**The Young's modulus of crystals that contain lanthanum and the search for a target value**

Among 11 crystals that contain lanthanum, which one has a Young's modulus of 70 GPa to within 7 GPa? We calculate the Young's modulus with MACE-MPA-0 in MACE, taking one candidate at a time. We begin from the formation energy of the candidates, taken from earlier calculations and given in the table that follows.

| candidate | formation energy (eV/atom) |
|---|---|
| La2YTaO7 (Cmmm) | -3.494 |
| LaTiSO6 (P312) | -2.385 |
| ThLaZn4 (Pmmm) | -0.321 |
| La2NiS4 (I4/mmm) | -1.545 |
| La3InC (Pm-3m) | -0.367 |
| KLaZr2O6 (Fm-3m) | -3.188 |
| La3In (Cu3Au type) | -0.310 |
| LaYSiGeO7 (P1) | -3.066 |
| KLaTi2O6 (P4/mmm) | -3.201 |
| LaZrN2 (R-3m) | -1.594 |
| LaCdPO (R-3m) | -1.884 |

To guide the choice, we rely on earlier results for crystals that contain lanthanum: in these, a higher formation energy is mostly found together with a lower Young's modulus. We begin with KLaTi2O6, whose Young's modulus comes out at 249 GPa. Since the value is too high, we choose La3InC, which has a higher formation energy of -0.367 eV/atom. The calculation yields 73 GPa. This is close enough to the target of 70 GPa, so this is the crystal we set out to find.